### Which of the crystals of space group R3m had the wanted estimated Vickers hardness

To find which of 15 crystals of space group R3m reached an estimated Vickers hardness of 4.62 GPa, within 0.20 GPa, candidates were calculated singly with PET-OMat-S in UPET 0.3.1.

Below are the candidates together with their volume per atom, as found in earlier calculations.

| candidate | volume per atom (Å³) |
|---|---|
| Al4GaN5 | 10.87 |
| In8SbAs2P5 | 28.40 |
| Al7As6P | 23.15 |
| Al2In3As3P2 | 25.85 |
| In5Sb4As | 35.15 |
| Al2Ga3As2P3 | 21.95 |
| AlGa6P4N3 | 16.74 |
| Ga5Sb2As2P | 25.66 |
| Si5Sn2 | 24.48 |
| Al4GaAs5 | 23.60 |
| Ge5Sn2C | 23.35 |
| Ga3B2P5 | 17.00 |
| Al2Ga3As4P | 23.11 |
| Ga5AsP4 | 21.43 |
| Al5Sb3As2 | 27.48 |

Previous calculations on crystals of space group R3m had shown a tendency for the estimated Vickers hardness to be lower when the volume per atom was larger. That tendency guided which candidate came next.

Al2Ga3As4P was calculated first. Its estimated Vickers hardness came to 6.13 GPa. The value was too high, pointing to a larger volume per atom. The next candidate, Al2In3As3P2 with 25.85 Å³, gave 4.72 GPa. This was the crystal in question, since its value lay within the tolerance of the target.